Which of 8 crystals of three elements has a Young's modulus of 263 GPa, within 10 GPa? To answer this, the candidates are calculated one at a time with PET-OMat-S in UPET 0.3.1.

The table below lists the volume per atom of each candidate. These values come from earlier calculations.

```json
[
  {"candidate": "Hf4CN2 (Cmme)", "volume per atom (Å³)": 13.6},
  {"candidate": "Si3GeO8 (C2)", "volume per atom (Å³)": 15.3},
  {"candidate": "HfW4C5 (R-3m)", "volume per atom (Å³)": 10.9},
  {"candidate": "Ge6Te5Se (Cm)", "volume per atom (Å³)": 27.7},
  {"candidate": "KNa2As (Heusler)", "volume per atom (Å³)": 25.8},
  {"candidate": "Co3IrRu3 (P3m1)", "volume per atom (Å³)": 12.8},
  {"candidate": "CsSnF3 (cubic perovskite)", "volume per atom (Å³)": 22.2},
  {"candidate": "GaFe2Co3 (P4/mmm)", "volume per atom (Å³)": 11.7}
]
```

For crystals of three elements, a larger volume per atom mostly goes with a lower Young's modulus. The search uses this as a guide.

The first calculation is for HfW4C5. Its Young's modulus is 378 GPa. This is too high. So the next candidate should have a larger volume per atom. It is Si3GeO8, with a volume per atom of 15.3 Å³. It gives 60 GPa. By a linear estimate, the target needs a volume per atom of about 12.5 Å³. Among the remaining crystals, Co3IrRu3 is closest (12.8 Å³). It gives 335 GPa. On a straight line through the last two points, the target lies at a volume per atom of about 13.5 Å³. Hf4CN2, with 13.6 Å³, is nearest among those left. Its result is 320 GPa. The wanted volume per atom lies between 13.6 Å³ and 15.3 Å³, judging by the results and the rule that guided the search. No untried candidate falls in this range. The search therefore ends here, after four runs. The closest value was 320 GPa, for Hf4CN2.